# Screening of crystals that contain germanium for a chosen band gap

The question here is which of 9 crystals that contain germanium has a band gap of 0.84 eV, within 0.10 eV. I calculated the band gap for one candidate at a time with vdW-DF-C09 in SIESTA. Before these calculations, I relaxed the crystal structures with PBE. The mean atomic mass of each candidate is already known and is listed below.

```
candidate	mean atomic mass (u)
Co3PdSi3Ge (R3)	55.01
Pt4Si3Ge3 (P-6m2)	108.25
Si2GeN4 (Pm)	26.40
Ti2Co2SiGe (Pmn2_1)	52.39
SiGeO4 (P2/c)	27.45
Zr2HfGeO8 (P-42m)	46.80
Si3GeO8 (P4/mmm)	23.74
Si2GeC (Pmn2_1)	35.20
Zr2HfGeO8 (P-4m2)	46.80
```

In earlier results for crystals that contain germanium, those with a higher mean atomic mass mostly had a smaller band gap. I relied on this when choosing the next candidate.

I began with Pt4Si3Ge3, which gave 0.00 eV.

To bring the value up, I chose Co3PdSi3Ge, whose mean atomic mass is lower at 55.01 u. Its result was 0.00 eV.

As the result was below the target, the next candidate needed a lower mean atomic mass. Zr2HfGeO8 (P-4m2), with 46.80 u, gave 0.89 eV.

Its value matches the target of 0.84 eV within the tolerance, so this is the crystal I was looking for.